The question here is which of 10 crystals that contain gallium has an effective hole mass of 0.12 mₑ, to within 0.02 mₑ. I calculated the effective hole mass of the candidates one after another with PBEsol, using VASP. Earlier calculations provide the minimum direct gap for each of the candidates. These values are collected in the table below.

```
candidate	structure	minimum direct gap (eV)
Al4GaSbAs4	R3m	0.64
Ga2CdTe4	I-4	1.11
GaAlN2	Pca2_1	2.99
AlGaSbAs	R3m	0.38
Al3GaSb3As	Cm	0.38
NaGaSe2	R-3m	0.87
AlGa3As3P	Cm	0.90
ZnAlGaS4	I-4	2.85
YSc2Ga3N6	Pm	1.16
SrGaSnH	P3m1	0.59
```

For crystals that contain gallium, previous results indicate that the effective hole mass is mostly larger when the minimum direct gap is larger. This guided my selection.

The search opened with GaAlN2, which yielded 0.61 mₑ.

Since the result is above the target, the next candidate was NaGaSe2, with a smaller minimum direct gap of 0.87 eV. This gave 0.47 mₑ.

That is too high. Moving to a smaller minimum direct gap, I calculated AlGaSbAs, whose minimum direct gap is 0.38 eV, and found 0.11 mₑ.

This crystal is therefore the one I was looking for.